# Selecting from crystals that contain scandium by elastic constant C44

The question is which of 13 crystals that contain scandium comes within 6 GPa of an elastic constant C44 of 34 GPa. Calculations with PET-MAD-S 1.6 in UPET check one candidate at a time. From earlier calculations, the candidates have the following formation energies:

```
candidate              formation energy (eV/atom)
Sc2AlN3 (P4/mmm)                           −1.853
Sc3PbC (Pm-3m)                             −0.841
ScAg (CsCl type)                           −0.271
ScAl2InN4 (R-3m)                           −1.188
YSc4N5 (I4/m)                              −2.136
YSc2As3 (P4/mmm)                           −1.649
ScAuGe (half-Heusler)                      −0.755
LaSc3 (Fm-3m)                               0.113
NaSc2AgSe4 (P4/mmm)                        −1.406
ScCd (CsCl type)                           −0.331
Sc2TiAgN4 (P-6m2)                          −1.225
ScAlIn4As6 (P3m1)                          −0.516
ScTiCN (R3m)                               −1.502
```

For crystals that contain scandium, earlier results link a higher formation energy to a lower elastic constant C44 in most cases. The search uses this to pick candidates.

1. The candidate ScAg goes first and gives 49 GPa.
2. Since the value is too high, we choose LaSc3, whose formation energy is higher at 0.113 eV/atom. Its result is 32 GPa.

This crystal meets the target of 34 GPa. The search ends after two runs.